**Tuning the density of In8Sb3As2P3 (Pm) by share of In replaced by Al**

The question is at which share of In replaced by Al the density of In8Sb3As2P3 (Pm) reaches 5.227 g/cm³, within 0.080 g/cm³. Calculations with PET-OMAD-S in UPET 0.3.1 answer it. Runs are available only at 0, 12.5, 62.5, 87.5 and 100 %.

Starting at 0 %, the calculation gives 5.400 g/cm³. The starting setting was the most extreme one available. Its value exceeded the target. Settings on the far side do not exist, so the search moved the other way. With 12.5 %, the value is 5.212 g/cm³. This value lies close enough to the target of 5.227 g/cm³. The search is complete.